Looking through crystals of space group P6_3/mmc for the right band gap

Here is how I searched 8 crystals of space group P6_3/mmc for a band gap of 1.36 eV, to within 0.08 eV. Each candidate was calculated separately with revPBE+D3(BJ) in CP2K. For each candidate, the volume per atom is known from calculations done before:

```
candidate	volume per atom (Å³)
GaS	20.779
InTe	34.916
AlN	9.463
AlInS3	20.041
GaSe	24.053
AlInO3	11.007
AlInSe3	23.672
InSe	29.020
```

The choice was guided by earlier results on crystals of space group P6_3/mmc: those with a larger volume per atom mostly have a smaller band gap.

The first crystal I calculated was AlInSe3, which gave 0.00 eV. As the last result was too low, the search moved to a smaller volume per atom and took AlN (9.463 Å³), giving 3.74 eV. A straight line through the last two results puts the target at a volume per atom of about 18.505 Å³. Of the crystals left, AlInS3 comes nearest (20.041 Å³), and it gave 1.33 eV. So this one fits, and I did not need to look further.